**Screening films that contain gallium for a given electron affinity**

This section describes a search among 12 films that contain gallium for an electron affinity of 3.60 eV, within a tolerance of 0.04 eV. Each candidate was calculated in turn with PBE as implemented in Quantum ESPRESSO.

From earlier calculations, the band gap of each candidate is known. We list these values here.

```
candidate	crystal structure	film	band gap (eV)
Al3Ga2N5(11-20)	–	8 Å, Ga at the surface	2.330
GaIn2P3(100)	I-4m2	6.1 Å	0.549
AlGa2In2P5(11-20)	R3m	8.0 Å	1.409
Ga2InAsP2(100)	Imm2	8.1 Å	1.256
Al3Ga2As5(11-20)	R3m	8.1 Å	1.102
AlGa2InAs4(11-20)	R3m	8.3 Å	1.147
Ga2In3P5(100)	I-4m2	6.1 Å	0.511
AlGa2SbAs2(11-20)	P3m1	10.4 Å	0.745
AlGaIn2N4(010)	Cm	8.4 Å	0.816
GaIn2As2P(11-20)	P3m1	4.2 Å	1.660
GaAgSbCl(11-20)	R3m	4.4 Å	2.053
Ga4As3P(11-20)	R3m	8.0 Å	1.130
```

Earlier results for films that contain gallium show that those with a larger band gap mostly have a smaller electron affinity. We use this to guide the choice of candidates.

We started with GaAgSbCl(11-20), which gives 3.43 eV.

The result falls short of the target, which points to a crystal with a smaller band gap. For AlGa2In2P5(11-20), with 1.409 eV, the value is 4.00 eV.

From the last two results, a straight line suggests a band gap of about 1.861 eV. The nearest candidate still available is GaIn2As2P(11-20), with 1.660 eV, and its result is 3.62 eV.

This crystal satisfies the target of 3.60 eV, which ends the search.